Using LAK in VASP 6.6.1, we calculate the minimum direct gap of candidates from a set of 12 crystals that contain oxygen, one at a time, until one lies within 0.100 eV of 5.396 eV. The geometries come from an earlier relaxation with PBEsol.

The table below lists the mean atomic mass of each candidate, which is already known.

| candidate | structure | mean atomic mass (u) |
|---|---|---|
| LiNbO3 | C2/c | 29.6 |
| Pb2OF5 | C2/m | 65.7 |
| Ca3AsPO8 | R3m | 27.2 |
| HfTiSn2O6 | Amm2 | 56.0 |
| SrLa2TiO6 | R32 | 50.9 |
| Sr2ZrHfO6 | P4/mmm | 54.1 |
| BaO | rock salt | 76.7 |
| Mg3ZnO4 | R-3m | 25.3 |
| Nb2O5 | Pmmn | 38.0 |
| AuAsO2 | R-3m | 76.0 |
| In2SiGeO7 | Cm | 40.2 |
| Ta2O5 | Pmm2 | 63.1 |

For crystals that contain oxygen, earlier results suggest that the mean atomic mass and the minimum direct gap move in opposite directions: a higher mean atomic mass mostly means a smaller minimum direct gap. The choice of candidate follows this rule.

For BaO, the first crystal we try, the result is 2.355 eV. Since the result is too low, the next candidate should have a lower mean atomic mass. We take Ca3AsPO8 (27.2 u) and get 5.424 eV. This is the one we were looking for, found after two runs.